The biaxial strain in the (0001) plane is sought at which Ti4CN3 (R-3m) has a mean nearest-neighbour distance of 2.115 Å within 0.001 Å. Each run is a PBEsol calculation in VASP. Settings other than -0.75, 0, +0.75 and +1.5 % are not available.

Starting at 0 % gives 2.108 Å. The current value is too low. It is known that stretching a crystal usually moves its atoms apart, so the search moves to +1.5 % and obtains 2.123 Å. A linear estimate from the last two runs puts the target near +0.70 %. The closest setting available is +0.75 %, which gives 2.116 Å. This meets the target within the tolerance, and no further runs are needed.